### Matching a required effective electron mass within crystals that contain antimony

This memo covers a search through 8 crystals that contain antimony for an effective electron mass of 0.281 mₑ, with a tolerance of 0.010 mₑ. I run r2SCAN calculations in VASP on one candidate at a time.

The candidates and their minimum direct gaps, taken from earlier calculations, are listed below.

| candidate | minimum direct gap (eV) |
|---|---|
| Al3SbAsP (Cm) | 1.159 |
| Al2GaInSbAs3 (P1) | 0.800 |
| Sn2Sb2O7 (Fd-3m) | 2.676 |
| Sr3Sb4 (Fdd2) | 0.704 |
| InB4Sb4P (I-4) | 1.374 |
| AlSbAs2 (Pmn2_1) | 1.233 |
| Pb2SbCl (P3m1) | 0.856 |
| AlGa2SbAs2 (Imm2) | 0.844 |

My choice follows a trend from earlier results for crystals that contain antimony: a larger minimum direct gap mostly means a larger effective electron mass.

1. Starting with Al2GaInSbAs3, I obtain an effective electron mass of 0.080 mₑ.
2. Since the result is below the target, I picked a crystal with a larger minimum direct gap: InB4Sb4P, at 1.374 eV. It gives 0.361 mₑ.
3. A straight line through the last two points gives a target minimum direct gap of roughly 1.211 eV. Among those left, AlSbAs2 is closest at 1.233 eV, and its result is 0.189 mₑ.

After three runs, I have no candidate to propose. The results and the rule I followed point to a minimum direct gap between 1.233 eV and 1.374 eV for the wanted crystal, yet every untried candidate lies outside that range. Of the crystals computed, InB4Sb4P came closest, with 0.361 mₑ.